Which of 14 crystals that contain tantalum gives a Young's modulus of 138.9 GPa? We accept results within 10.0 GPa. Calculations use PET-MAD-S 1.6 in UPET, one candidate at a time.

Earlier calculations give the formation energy of each candidate. The table below lists them.

```
candidate           formation energy (eV/atom)
TaNbW2 (C2/m)                          -0.0505
TaNbRu2 (P4/mmm)                       -0.3159
Ta4SiC3 (P6_3/mmc)                     -0.6859
TaNbSbAs (Cm)                          -0.3827
Hf3TaC4 (P-43m)                        -0.4874
TaNbAs2 (Pc)                           -0.7080
TiTa2MoSi8 (Pmm2)                      -0.3335
Ta2CS (P6_3/mmc)                       -0.8888
Ti3TaC4 (Pm-3m)                        -1.0206
TiTaAl6 (C2/m)                         -0.4134
ZrTaSi2 (R-3m)                         -0.4404
Ti2Ta3C5 (I4/mmm)                      -0.8928
TaNbSe8 (P422)                         -0.5875
Ta3NbC4 (Pm-3m)                        -0.7243
```

The choice is guided by earlier results for crystals that contain tantalum. They show that a higher formation energy mostly comes with a lower Young's modulus.

The search begins with TaNbSbAs, which gives 200.9 GPa.

Since the value is too high, we look for a higher formation energy. TaNbRu2 has -0.3159 eV/atom. It gives 137.0 GPa.

The result is close enough to the target. So this crystal is the one we wanted.